Exercise: which of 12 films that contain tungsten has a density of states near the Fermi level of 0.543 states/eV per atom, within 0.030 states/eV per atom? The density of states near the Fermi level is calculated with r2SCAN in VASP 6.6.1, one candidate at a time.

We already know the mean nearest-neighbour distance of every candidate from earlier calculations. The values are as follows.

| candidate | crystal structure | film | mean nearest-neighbour distance (Å) |
|---|---|---|---|
| NbWMo(010) | Fmm2 | 11.3 Å | 2.7208 |
| TaWMoSi6(100) | Fmm2 | 4.6 Å | 2.5309 |
| WMo2C3(010) | Cm | 4.3 Å | 2.0731 |
| Ta2W2Mo(010) | Cm | 4.5 Å | 2.6010 |
| VWSi2Ge2(110) | P4/mmm | 6.8 Å | 2.5284 |
| TaW2Mo2(100) | C2/m | 6.5 Å | 2.6401 |
| TaWMo3(010) | Cm | 4.5 Å | 2.5631 |
| HfWO4(010) | Cmmm | 10.4 Å | 1.9809 |
| Ta3WN4(100) | Imm2 | 4.4 Å | 2.0993 |
| AgW2(001) | Fmmm | 6.9 Å | 2.7140 |
| NbW(010) | Cmme | 4.5 Å | 2.6660 |
| TiW(100) | Cmmm | 11.0 Å | 2.6742 |

Among films that contain tungsten, a larger mean nearest-neighbour distance mostly goes with a higher density of states near the Fermi level. This is known from earlier results, and it guides our choice.

First we calculate VWSi2Ge2(110). This gives 0.861 states/eV per atom.

The result lies above the target. So we turn to Ta3WN4(100), which has a smaller mean nearest-neighbour distance of 2.0993 Å. Its value is 0.750 states/eV per atom.

This is too high. So we pick a crystal with a smaller mean nearest-neighbour distance: HfWO4(010), with 1.9809 Å. It gives 0.563 states/eV per atom.

This crystal is the one we were looking for.